Which of the crystals of three elements has the wanted formation energy

Question: which of 9 crystals of three elements has a formation energy of -2.711 eV/atom, within 0.100 eV/atom? The formation energy is calculated with PBE+U in VASP, one candidate at a time.

From earlier calculations, the candidates have the following volumes per atom:

```
candidate   structure  volume per atom (Å³)
Ni2Tc2O7     I4_1/amd                  11.3
HoCoO3           Pnma                  10.4
Ca4Co6O13        Fmm2                  16.1
KNi2F7           Cmmm                  12.4
GdB3O6           C2/c                  10.2
Gd3FeSi3         C2/m                  20.4
Eu2Ga5Ni12       R-3m                  13.9
Gd3GaCo3         Cmcm                  19.5
MnHg2F4          Pbam                  17.7
```

The choice is guided by earlier results for crystals of three elements: a larger volume per atom has mostly come with a higher formation energy. First candidate: KNi2F7, with a formation energy of -2.094 eV/atom. This is too high. The next candidate should have a smaller volume per atom. HoCoO3, at 10.4 Å³, gives -2.666 eV/atom. That matches the target of -2.711 eV/atom, so this is the crystal sought, found after two runs.